Mean nearest-neighbour distance of MnCoNi6 (P4/mmm) as a function of strain along [001] under uniaxial stress

The goal is the strain along [001] under uniaxial stress at which MnCoNi6 (P4/mmm) has a mean nearest-neighbour distance of 2.4896 Å, to within 0.0006 Å. Runs use MACE-MPA-0 in MACE 0.3.16. Only the settings -2, -1, 0, +1 and +2 % are available for runs.

The search begins at +2 %, with a result of 2.4934 Å. Stretching a crystal usually moves its atoms apart. With the value so far too high, the search continues at 0 %, which yields 2.4869 Å. A linear estimate from the last two points puts the target near +0.8 %. We run at +1 %, the closest setting, and get 2.4900 Å. This is within the tolerance, so the search ends.

All runs from this page are collected below in the order they were carried out.

```
strain (%)  mean nearest-neighbour distance (Å)
2                                        2.4934
0                                        2.4869
1                                        2.4900
```